A crystal with a set maximum atomic spin moment, chosen from crystals of two elements

One candidate at a time, SCAN calculations in VASP 6.6.1 give the maximum atomic spin moment of 14 crystals of two elements, with the aim of reaching 1.645 μB within 0.090 μB. The calculations start from structures that had been relaxed beforehand with PBE. The table below collects the density of states near the Fermi level of the candidates, as found in earlier calculations.

```
candidate           DOS within 0.2 eV of the Fermi level (states/eV per atom)
Ni3Pt (Cu3Au type)                                                       1.20
Fe7Co (Cmmm)                                                             0.65
CoRu (C2/m)                                                              1.04
CrSi (P6_3/mmc)                                                          0.31
MnS (rock salt)                                                          0.25
VSe (NiAs type)                                                          0.25
CrSi (CsCl type)                                                         0.63
Ni3Pd (Pmmn)                                                             0.68
FePd (R-3m)                                                              0.87
Fe4C (Pm-3m)                                                             0.65
Ni3Pd2 (R-3m)                                                            0.83
Ni3Pt (Pmmm)                                                             1.17
MnB2 (P6/mmm)                                                            0.38
NiCu (R-3m)                                                              0.79
```

Since earlier results for crystals of two elements show that those with a higher density of states near the Fermi level mostly have a smaller maximum atomic spin moment, the density of states near the Fermi level of each candidate offered a guide to where its maximum atomic spin moment would lie. Starting with Fe7Co, the calculation gives 2.679 μB. This is too high, so a crystal with a higher density of states near the Fermi level is next: FePd, whose density of states near the Fermi level is 0.87 states/eV per atom. It gives 3.162 μB. For FePd, the value moved away from the target. The density of states near the Fermi level is evidently not the only factor, and the search continues. With the value too high, a candidate with a higher density of states near the Fermi level follows. Ni3Pt (Cu3Au type), whose density of states near the Fermi level is 1.20 states/eV per atom, gives 0.922 μB. According to a straight line through the last two results, a density of states near the Fermi level of about 1.09 states/eV per atom should meet the target. The closest of the remaining crystals is CoRu, with 1.04 states/eV per atom, which gives 1.656 μB. The search ends here, as this crystal is the one that was looked for.